The aim is to find, among 13 crystals of space group Cmmm that contain oxygen, one with a density of 5.4 g/cm³ to within 0.1 g/cm³. Each candidate is calculated in turn with PBEsol in VASP 6.6.1.

The table below lists the mean atomic mass of each candidate, which is already known:

```
candidate  mean atomic mass (u)
RuPbO4                    62.04
Sr2OF2                    45.85
NbAlO4                    30.65
La4NiO8                   57.10
ZrGeO4                    37.98
ZrSnO4                    45.66
NbV2IrO8                  42.92
ZrSiO4                    30.55
VGeO4                     31.26
Sn3CO8                    41.34
TaFeSe2O2                 71.12
Ge3PbO8                   46.09
PtWO4                     73.82
```

For crystals of space group Cmmm that contain oxygen, earlier results link a higher mean atomic mass to a higher density in most cases. Candidates are picked with this in mind.

We begin with NbV2IrO8, which gives 6.9 g/cm³.

This is too high, so the next candidate has a lower mean atomic mass: ZrSiO4, with 30.55 u. It gives 4.9 g/cm³.

Linear estimate from the last two results: a mean atomic mass of about 33.64 u. The nearest remaining candidate, VGeO4 at 31.26 u, gives 5.4 g/cm³.

That meets the target of 5.4 g/cm³ within the tolerance. The search ends here, after three runs.